Setting the share of S replaced by Se to obtain a target density for BiSbS3 (R3m)

Using UPET 0.3.1 and PET-OMat-S+D3(BJ), we look for the share of S replaced by Se at which the calculated density of BiSbS3 (R3m) equals 6.489 g/cm³, allowing a deviation of 0.060 g/cm³. The calculations in this exercise can only be run at the following settings: 0, 33.3, 66.7 and 100 %.

We begin with a run at 33.3 %, which gives 6.157 g/cm³. This is too low, and from a single run we cannot tell which way to go, so we make a second run at 100 %. It gives 6.888 g/cm³. A straight line through the last two runs reaches the target at about 64 %. The nearest available setting is 66.7 %, and it gives 6.531 g/cm³. The result is within the accepted tolerance, so we can stop.